The uniaxial strain along x at which GaP (zinc blende) reaches a chosen volume per atom

For GaP (zinc blende), the volume per atom is to be brought to 19.1 Å³, within 0.1 Å³, by choosing the uniaxial strain along x. Calculations with PBEsol in the unnamed code at different settings settle the question. Here the available settings are -4.9, -2.15, -0.48 and 0 %, and results exist for no others.

A first calculation at -0.48 % yields 20.0 Å³.

As the value we have is too high, we use the fact that stretching a crystal usually gives it more volume to decide where to go next. This points to -2.15 %, for which the calculation gives 19.7 Å³.

A straight line through the last two runs reaches the target at about -5.49 %. The nearest available setting is -4.9 %, which gives 19.1 Å³.

That is close enough to the target, and the search is complete after three runs.